### Finding the biaxial strain in the (110) plane at which TiNiSi (half-Heusler) reaches a target band gap

For TiNiSi (half-Heusler), the aim is to find the biaxial strain in the (110) plane at which the band gap comes to 0.71 eV, within 0.01 eV, using PBEsol calculations in Elk. Before these calculations, all structures were relaxed with PBE. Within this work, runs are possible at -3.6, -2.4, -1.2 and 0 % and at no other settings.

First, 0 % is tried, giving 0.76 eV. A value that is too high at an end of the range leaves just one direction to go. So the search moves to −1.2 %. This run gives 0.72 eV. Here the tolerance is met, and the search stops after two runs in total.